# A worked example: screening crystals of space group P-3m1 that contain nitrogen by density

We have 10 crystals of space group P-3m1 that contain nitrogen, and we want to find one with a density of 5.9 g/cm³, within 0.3 g/cm³. The density is calculated with PBEsol in VASP, one candidate at a time.

To guide the search, we can use the mean atomic mass, which is known for all candidates. Here it is:

```
candidate  mean atomic mass (u)
TiNbN2                       42
Hf4Nb2CN5                    82
Ti4Fe2CN                     41
LaY2N3                       60
Zr4Nb2CN5                    53
Hf5TiC2N4                    85
Ti4Nb2CN5                    38
Ti4Cr2CN                     40
Sc2GaN3                      34
Zr2CN4                       36
```

Let us use what is already known about crystals of space group P-3m1 that contain nitrogen. For these crystals, earlier results show that a higher mean atomic mass mostly comes with a higher density, and this helps us decide which candidate to try. To begin, we calculate Hf5TiC2N4 and obtain a density of 12.5 g/cm³. Since the value exceeds the target, the next candidate should have a lower mean atomic mass. The calculation for Ti4Cr2CN, whose mean atomic mass is 40 u, gives 5.4 g/cm³. A linear estimate from the last two results suggests a mean atomic mass of about 43 u. Among the crystals still left, TiNbN2 is nearest, at 42 u. Its result is 6.9 g/cm³. The result is above the target. Moving to a lower mean atomic mass leads to Ti4Fe2CN, whose mean atomic mass is 41 u. The calculation gives 5.9 g/cm³. Because this result is within the tolerance, this crystal is the one we were looking for.